Among 12 crystals of two elements, we want one whose band gap comes to 4.2 eV, within 0.2 eV. The calculations use PBEsol in Quantum ESPRESSO, one candidate at a time. Before these calculations, the crystal structures had been relaxed with a different method, r2SCAN. We already have the mean atomic mass for all candidates, as listed here:

```
candidate     structure  mean atomic mass (u)
TaN             WC type                    97
SiC              P6_3mc                    20
TiSi2              Fddd                    35
Al2O3              C2/m                    20
Y2O3               Pbcn                    45
Li2O       antifluorite                    10
GeO2             C222_1                    35
Ca2Si      antifluorite                    36
LaPt               Cmcm                   167
MgF2           fluorite                    21
NbCu               R-3m                    78
SiO2             P6_222                    20
```

Earlier results tell us something useful about crystals of two elements: when the mean atomic mass is higher, the band gap is mostly smaller. This guides which candidate we pick. We begin with MgF2, and the result is 6.3 eV. That is too high, so next we try a crystal with a higher mean atomic mass: Y2O3, whose mean atomic mass is 45 u. It gives 4.3 eV. We have found our crystal, so the search is finished.